The question is at which share of Zn replaced by Co the Young's modulus of MgZn3Cd2O6 (Cm) reaches 83 GPa, within 1 GPa. Calculations with PET-OMat-S in UPET 0.3.1 provide the answer. Only the settings 0, 33.3, 66.7 and 100 % can be examined, as the runs are restricted to these values.

A first run at 0 % produces 89 GPa.

With the first run placed at one end of the range of settings and its result too high, the remaining candidates all lay on one side, and the following run, at 66.7 %, gave 79 GPa.

According to a linear estimate from the last two runs, the target lies near 40 %. At 33.3 %, the nearest setting available, the calculation yields 84 GPa.

This lies within the tolerance, and the search ended there.